The task is to find the pressure at which ZrSi3Ge2C2 (R3m) has a lattice parameter c of 41.57 Å, within 0.04 Å, using PET-OMat-S calculations in UPET. The calculations can only be run at a fixed set of settings: 0, 4, 8, 12 and 16 GPa.

The first run, at 0 GPa, gives 42.13 Å. It is well established that pressure usually shortens the lattice parameters. Given that the current value is too high, 8 GPa is the natural next choice, and it yields 41.66 Å. Heading the right way but not yet there, the next calculation goes on to 12 GPa. It returns 41.46 Å. Neither 8 GPa nor 12 GPa lands within the tolerance, although these neighbouring settings give results on either side of 41.57 Å. The nearer one is 8 GPa, with 41.66 Å. Interpolating in a straight line, the target would be reached at about 9.8 GPa.